Which of 12 crystals that contain selenium has a minimum direct gap of 2.9 eV, within 0.1 eV? To find out, the minimum direct gap is calculated for one candidate at a time with rev-vdW-DF2 in VASP. From earlier calculations, we know the volume per atom of each candidate. The values are collected in the table below.

```
candidate          volume per atom (Å³)
Ga3In3Se4S2 (Cm)                   26.5
Al2SeS2 (P-3m1)                    22.4
PbSeO3 (P2_1/m)                    15.9
Ge4Se3S (P2_1)                     22.8
NiPSe3 (R-3)                       20.9
Mo2SeS3 (P3m1)                     18.2
HfSn2Se4S2 (P3m1)                  24.7
As2Se3 (Pnma)                      24.3
SnPb3Te2Se2 (Pm)                   31.9
Ga3In3Te2Se4 (Cm)                  29.6
W4Te2Se3S3 (P3m1)                  20.7
Mn2P2Se3S3 (R3)                    21.4
```

The choice of candidates is guided by what earlier results show for crystals that contain selenium, namely that those with a larger volume per atom mostly have a smaller minimum direct gap.

For the first candidate, SnPb3Te2Se2, the minimum direct gap is found to be 0.3 eV. The result falls short of the target. We therefore choose PbSeO3, with its smaller volume per atom of 15.9 Å³, and the calculation gives 2.9 eV. Because this result meets the target of 2.9 eV within the tolerance, this crystal is the one the search was after.